This section determines the strain along [0001] under uniaxial stress that brings the volume per atom of ZnSe (wurtzite) to 23.60 Å³, to within 0.01 Å³, using PBE as implemented in GPAW. Calculations are available only at the settings -0.5, 0, +0.5 and +1 %.

The initial run is made at +0.5 % and gives 23.56 Å³.

It is established that stretching a crystal usually gives it more volume. Since the value so far is too low, the search moved to +1 %, where the calculation gave 23.63 Å³.

Between the neighbouring settings +0.5 % and +1 %, the result passes the target of 23.60 Å³, but neither setting gives a value within the tolerance. The closest result, 23.63 Å³, belongs to +1 %. A linear estimate between the two puts the target at about +0.79 %.